Calculations with PBE in CP2K 2026.2 are used to determine the share of Ni replaced by Rh at which the density of YNi5 (P6/mmm) equals 9.373 g/cm³, within 0.100 g/cm³. Runs can be performed at 0, 60, 80 and 100 %, and at no other setting.

Run 1 is made at 60 % and gives 9.024 g/cm³. The result falls short of the target. To establish the direction, a second run is made at 0 %. It gives 7.696 g/cm³.

Linear estimation from the last two runs places the target near 76 %. The closest available setting, 80 %, gives 9.404 g/cm³. This is within the tolerance, and the search was stopped after three runs.